This memo describes a search for the biaxial strain in the (111) plane at which AlFe2O4 (spinel) has a volume per atom of 9.970 Å³, within 0.020 Å³. Each run is a calculation with PBEsol in VASP. Only the settings -1.5, -0.75, 0, +0.75 and +1.5 % can be used for the calculations.

A first run at +0.75 % gives 10.134 Å³. So far the result is too high. It is known that stretching a crystal usually gives it more volume, and this points to -0.75 % as the next setting. That run gives 9.983 Å³. This is within the tolerance, so the search ends here after two runs.